## Which of the crystals that contain gallium has the desired band gap?

One at a time, 16 crystals that contain gallium are examined with PBE+D3(BJ) in the unnamed plane-wave code to find a crystal whose band gap comes to 2.1 eV, within 0.1 eV.

Earlier calculations provide the volume per atom of each candidate, as listed below.

```
candidate	volume per atom (Å³)
Ga2O3 (C2/m)	10.8
GaAs (rock salt)	18.8
GaS (P6_3/mmc)	21.6
Ga2O3 (R-3c)	9.9
GaSb (rock salt)	23.3
Ga8Se5S3 (Pm)	23.5
Ga3Sb (I4/mmm)	20.9
ZnGaSiH (P3m1)	15.3
Ga3Se (Cu3Au type)	20.2
GaN (zinc blende)	11.5
GaN (wurtzite)	11.5
GaSb3 (Fm-3m)	24.3
Ga8Se3S5 (Pm)	22.7
GaP (wurtzite)	20.2
GaSb (zinc blende)	28.8
GaSe (R3m)	24.4
```

For crystals that contain gallium, earlier work suggests a general tendency: where the volume per atom is larger, the band gap is mostly smaller. The search makes use of this. The search starts with GaSb3, which gives 0.0 eV. With the value below the target, Ga2O3 (C2/m) is chosen for its smaller volume per atom of 10.8 Å³. Its result is 2.1 eV. This crystal fulfils the requirement, and no further candidates need to be examined.